At which biaxial strain in the (0001) plane does the density of ZnSiN2 (P3m1) reach 4.906 g/cm³, within 0.010 g/cm³? This is determined by calculations with PBEsol in VASP 6.6.1. No settings other than -2, -1, 0, +1 and +2 % were considered in the calculations.

First, a run at 0 % is performed, giving 4.825 g/cm³. The next run used -2 %, which gave 4.979 g/cm³. This setting was chosen on the side indicated by physics, since stretching a crystal usually lowers its density and the preceding value was too low. By a linear estimate from the last two runs, the target lies at about -1.1 %. The run is made at the nearest available setting, -1 %, and gives 4.901 g/cm³. The deviation from the target is within the tolerance. The search was therefore closed.